Our question: which of 12 crystals that contain tungsten has a formation energy of -0.27 eV/atom, within 0.02 eV/atom? We calculate the formation energy for one candidate at a time, with rev-vdW-DF2 in VASP. We already know the mean atomic mass for every candidate. Here it is:

<table>
<tr><th>candidate</th><th>mean atomic mass (u)</th></tr>
<tr><td>W4Te7S (Pm)</td><td>138.38</td></tr>
<tr><td>W2MoSnTe4Se4 (Cm)</td><td>117.39</td></tr>
<tr><td>W4Te5Se3 (Pm)</td><td>134.19</td></tr>
<tr><td>ReWTe3S (P3m1)</td><td>130.82</td></tr>
<tr><td>WMo3Te4Se3S (Pm)</td><td>104.26</td></tr>
<tr><td>ReWS4 (P-6m2)</td><td>83.05</td></tr>
<tr><td>WMoTe3Se (Pm)</td><td>123.59</td></tr>
<tr><td>WMo3Se7S (P3m1)</td><td>88.05</td></tr>
<tr><td>Ta2W2Te7Se (Pm)</td><td>141.81</td></tr>
<tr><td>Ti2W2Te7Se (P3m1)</td><td>119.63</td></tr>
<tr><td>NbWSe4 (C2/m)</td><td>98.77</td></tr>
<tr><td>W4Te3Se4S (Pm)</td><td>122.18</td></tr>
</table>

For crystals that contain tungsten, past results show a trend. When the mean atomic mass is higher, the formation energy is mostly higher as well. We let this guide the search.

Candidate one is WMo3Te4Se3S, with a result of -0.45 eV/atom.

Since the value is too low, a crystal with a higher mean atomic mass is chosen next. This is Ti2W2Te7Se, with 119.63 u, and it gives -0.35 eV/atom.

From a straight line through the last two results, we expect the target near a mean atomic mass of 131.93 u. Among those left, ReWTe3S is nearest, with 130.82 u. There we get -0.04 eV/atom.

Draw a straight line through the last two results. It puts the target at a mean atomic mass of about 122.52 u. Of the candidates left, W4Te3Se4S comes nearest, at 122.18 u. It gives -0.40 eV/atom.

A linear estimate gives a mean atomic mass of about 125.30 u. We choose WMoTe3Se, whose mean atomic mass of 123.59 u is the closest remaining. The calculation gives -0.26 eV/atom.

We have found the crystal we were looking for. The search is over.